At which thickness of a film with (010) faces does the mean nearest-neighbour distance of Al2GaInP4 (Cm) come to 2.3192 Å, within 0.0020 Å? We answer this with PET-MAD-S 1.6 calculations in UPET 0.3.1. Runs are available at 4, 6, 7.9 and 9.9 Å and at no other setting.

We start at 9.9 Å and obtain 2.3634 Å. With the first run at an end setting already too high, the search continues in the one direction left open. It tries 6 Å and obtains 2.3556 Å. Still short of the target, we push on in the same direction to 4 Å, which gives 2.3183 Å. The result lies within the tolerance, which ends the search after three runs.